My question here is simple: what pressure brings the lattice parameter a of SrSnO3 (Imma) to 5.613 Å, give or take 0.005 Å? To find out, I ran PBEsol calculations in VASP. I could only run the calculations at 0, 2.5, 5, 7.5 and 10 GPa, so the answer has to come from those settings.

At 7.5 GPa, the result is 5.624 Å. So far the value was too high. It is well established that pressure usually shortens the lattice parameters, so the next setting to try was 10 GPa, and it gave 5.597 Å. The search finishes without a match. The target of 5.613 Å falls between the results for the neighbouring settings 7.5 GPa and 10 GPa, yet both miss it by more than the tolerance. I would pick 7.5 GPa, at 5.624 Å, as the closest, and a straight line between the two results crosses the target at roughly 8.5 GPa.